## The thickness of a film with (111) faces at which W (bcc) reaches a chosen mean nearest-neighbour distance

Using PET-MAD-S 1.6 in UPET, we calculate the mean nearest-neighbour distance of W (bcc) at several values of the thickness of a film with (111) faces until it reaches 2.6129 Å, within 0.0090 Å. Here the available settings are 4.6, 10.1, 15.6 and 21.1 Å, and results exist for no others.

A first calculation at 4.6 Å yields 2.5059 Å. We started at one end of the available settings, and the value there is too low. Only the settings on the opposite side can help, so the next run uses 15.6 Å and yields 2.6580 Å.

With the target between the values at 4.6 Å and 15.6 Å, a run at 10.1 Å in between is the natural next step. It yields 2.6112 Å. Since this lies within the tolerance of the target value, we stop here, having made three runs in total.